### Looking for the biaxial strain in the (110) plane that gives K2HF (P4/mmm) the wanted static permittivity

We want the static permittivity of K2HF (P4/mmm) at 7.2, within 0.1, and need the biaxial strain in the (110) plane that gets us there. Method: PBEsol, program: the unnamed code. The available settings are limited to 0, +1, +2 and +3 %, and the answer must be sought among these.

Starting point +2 %, result 8.3.

That is too high, and one run doesn't show which way to go, so we tried +1 % next. It gives 7.7.

Drawing a straight line through the last two points puts the target near +0.2 %. So next is 0 %: 7.2.

This falls within the tolerance of the target, and the search ends after three runs.